For AlBAs2 (R3m), I'm looking for the biaxial strain in the (0001) plane that gives a minimum direct gap of 0.950 eV ± 0.008 eV, using r2SCAN in VASP. The geometries used here were relaxed with PBEsol first. The settings we could run are -2.25, -1.5, -0.75 and 0 %. Nothing in between was computed.

First run at −2.25 %: 0.994 eV. First run: an extreme setting, and the value is too high. There is nothing further out in that direction, so the search moves the other way. −0.75 % gives 0.894 eV. A linear estimate gives about −1.59 %. The closest available setting is −1.5 %, with 0.954 eV. That meets the target of 0.950 eV within the tolerance. The search is finished.

The table below lists every run so far, oldest first.

```
strain (%)  minimum direct gap (eV)
−2.25                         0.994
−0.75                         0.894
−1.5                          0.954
```